### Worked example: finding the biaxial strain in the (001) plane at which MgZnTe2 (P-4m2) reaches a chosen volume per atom

The task: find the biaxial strain in the (001) plane at which MgZnTe2 (P-4m2) has a volume per atom of 31.52 Å³, give or take 0.07 Å³. Each trial is an LAK calculation run in VASP. The available settings are limited to -4.5, -3, -1.5 and 0 %.

Run one is at 0 % and yields 32.37 Å³. The value so far is too high. Since stretching a crystal usually gives it more volume, the next setting should be -3 %. It gives 31.48 Å³.

The result falls within the tolerance, so the search is finished after two runs. Interpolated between the calculated points, the exact value of 31.52 Å³ falls near -2.87 %.